The question here is which strain along [001] under uniaxial stress brings the mean nearest-neighbour distance of InAg9AuSn (P4mm) to 2.9271 Å within 0.0010 Å, and we address it with r2SCAN in VASP. Runs were possible at -2, -1, 0, +1 and +2 % and at no other settings, which limits the question to these points.

Starting at 0 %, the calculation returns 2.9207 Å. The value so far was too low. Because stretching a crystal usually moves its atoms apart, the next run used +1 %, which gave 2.9277 Å. The value is therefore acceptable, and the search concludes after two runs in total. By interpolation between the runs, the setting for exactly 2.9271 Å is about +0.91 %.